### Finding the biaxial strain in the (001) plane that gives BaCaLuAsO6 (P4_2/mmc) a target band gap

At what biaxial strain in the (001) plane does the band gap of BaCaLuAsO6 (P4_2/mmc) come to 2.943 eV, within 0.020 eV? To find out, we ran PBE calculations in Quantum ESPRESSO at several settings. The calculations can only be carried out at -1, 0, +1 and +2 %, so the answer has to come from among these settings.

The first run, at 0 %, gives 3.094 eV.

Because the result is too high and the trend is not yet known, a second calculation follows at -1 %, with 3.236 eV.

The linear estimate from the last two runs is about +1.1 %. The closest setting we can use is +1 %, which yields 2.932 eV.

That is close enough to the target of 2.943 eV, and no further runs are needed.

Taken together, the calculations above make up the following sequence of runs.

```
strain (%)  band gap (eV)
0                   3.094
-1                  3.236
1                   2.932
```